Finding a crystal with a wanted effective electron mass among crystals of space group F-43m

The question here is which of 10 crystals of space group F-43m has an effective electron mass of 0.45 mₑ, within 0.01 mₑ. The effective electron mass is calculated one candidate at a time with PBEsol+U in VASP 6.6.1. The band gap of each candidate is already known from earlier calculations and is listed in the table below.

| candidate | band gap (eV) |
|---|---|
| SiGeO4 | 4.0 |
| MgZnRh4O8 | 0.9 |
| MgZnCo4O8 | 2.3 |
| HgSO4 | 1.7 |
| BaSrZrTiO6 | 2.7 |
| BaSrZnTeO6 | 1.1 |
| SnSiO4 | 3.0 |
| MgCr4CdSe8 | 0.4 |
| SiCO4 | 5.8 |
| MgZnIr4O8 | 0.8 |

Earlier results for crystals of space group F-43m show that those with a larger band gap mostly also have a larger effective electron mass. This was used to guide the choice of candidates.

The search starts with BaSrZrTiO6, which gives 0.59 mₑ. The result lies above the target, so BaSrZnTeO6 is tried next, as its band gap is smaller (1.1 eV). It gives 0.22 mₑ. A straight line through the two latest results points to a band gap near 2.1 eV. The remaining candidate closest to this is MgZnCo4O8 (2.3 eV). The calculation yields 0.86 mₑ. A linear estimate points to a band gap of about 1.5 eV. Among the remaining crystals, HgSO4 is closest (1.7 eV). For it, 0.45 mₑ is found. With this value inside the tolerance, this crystal is the one that was looked for.